# Finding the strain along [0001] under uniaxial stress at which MgZnO2 (P3m1) has the desired uniaxial stress

This search concerns MgZnO2 (P3m1): which strain along [0001] under uniaxial stress brings its uniaxial stress to 1.036 GPa, within 0.200 GPa? Each run is a calculation with PBEsol in VASP 6.6.1. Only the settings -2, -1, +1 and +2 % are available for runs.

The initial run at -1 % gives a value of -1.042 GPa.

It is known that more stretching needs more tensile stress. With the current value too low, this points to +2 % as the next setting, which gives 2.452 GPa.

The last two runs, joined by a straight line, point to about +0.8 %. At +1 %, the nearest setting available, the result is 1.164 GPa.

This agrees with the target of 1.036 GPa within the tolerance. The search stops.